### Finding a target maximum gap near the Fermi level among boron-doped crystals

Which of 11 boron-doped crystals has a maximum gap near the Fermi level of 1.121 eV, within 0.080 eV? The maximum gap near the Fermi level was calculated with PBE in GPAW, one candidate at a time.

The distance to the site's neighbours of each candidate is known from earlier calculations and listed below.

```
candidate  crystal structure                     defect  mean distance to neighbours (Å)
SiGeO4                   I-4  B-doped, cell of 30 atoms                           1.4683
Si3Sn2C5                P3m1  B-doped, cell of 30 atoms                           2.0194
SiGe                      Cm  B-doped, cell of 24 atoms                           2.1367
GaAs             zinc blende  B-doped, cell of 32 atoms                           2.1707
YNbSi2O8                 I-4  B-doped, cell of 24 atoms                           1.5138
Si2Ge                     Cm  B-doped, cell of 24 atoms                           2.1060
Zn4Te2SeS               P3m1  B-doped, cell of 32 atoms                           2.2615
Si                   diamond  B-doped, cell of 54 atoms                           2.0992
Si11Ge                  P3m1  B-doped, cell of 48 atoms                           2.1086
Si3Ge5                  P3m1  B-doped, cell of 32 atoms                           2.1791
Si6GeC5                 P31m  B-doped, cell of 36 atoms                           1.9637
```

Earlier results for boron-doped crystals show that those with a larger distance to the site's neighbours mostly have a smaller maximum gap near the Fermi level. This guides the choice of the next candidate.

A first calculation for B-doped GaAs yields a maximum gap near the Fermi level of 0.248 eV. The result lies below the target. We therefore moved to a smaller distance to the site's neighbours and tried B-doped Si6GeC5 (1.9637 Å), which gives 1.142 eV. That settles it. This crystal is the one looked for, after two runs in total.